Thickness of a film with (001) faces as a control parameter for the net spin moment per atom of Fe (bcc)

The aim was to identify the thickness of a film with (001) faces at which Fe (bcc) has a net spin moment per atom of 2.665 μB, within 0.002 μB. To this end, PBE calculations were carried out with GPAW. Runs can be performed only at the settings 5.7, 7.1, 8.5 and 9.9 Å, and no intermediate values are accessible.

At 7.1 Å, a value of 2.670 μB was obtained. A second run at 9.9 Å was made to determine the direction, since the first value was too high. It yielded 2.542 μB.

Since the target is bracketed by the runs at 7.1 Å and 9.9 Å, a run at 8.5 Å, between the two, was performed, yielding 2.665 μB. The target of 2.665 μB is thus met within the tolerance, and the search was concluded after three runs.